The aim is to find which of 10 crystals that contain phosphorus has a mean nearest-neighbour distance of 2.4416 Å within 0.0040 Å. Calculations with HISS in the unnamed code treat the candidates one after the other.

We list the known mean atomic mass of the candidates below.

```json
[
  {"candidate": "MoP (P6_3/mmc)", "mean atomic mass (u)": 63.46},
  {"candidate": "Ga6SbAs4P (P3m1)", "mean atomic mass (u)": 72.56},
  {"candidate": "SiPbP2 (I-42d)", "mean atomic mass (u)": 74.31},
  {"candidate": "In6SbAs4P (P3m1)", "mean atomic mass (u)": 95.11},
  {"candidate": "ZnPbP2 (I-42d)", "mean atomic mass (u)": 83.63},
  {"candidate": "Zn3In3AsP2Te3 (Cm)", "mean atomic mass (u)": 88.36},
  {"candidate": "Al6SbAs4P (P3m1)", "mean atomic mass (u)": 51.19},
  {"candidate": "Al3BAs2P2 (Fmm2)", "mean atomic mass (u)": 37.94},
  {"candidate": "Mo3As2P (P-62c)", "mean atomic mass (u)": 78.11},
  {"candidate": "Al2AsP (P-4m2)", "mean atomic mass (u)": 39.96}
]
```

Among crystals that contain phosphorus, earlier results indicate that the mean atomic mass and the mean nearest-neighbour distance mostly rise together, with a higher mean atomic mass pointing to a larger mean nearest-neighbour distance. This guides the search.

Our first calculation, for Mo3As2P, gives 2.4809 Å. A lower mean atomic mass should lower the result, so we calculate Ga6SbAs4P, with 72.56 u, and find 2.4402 Å. The value matches the target of 2.4416 Å within the tolerance, so this crystal ends the search after two runs.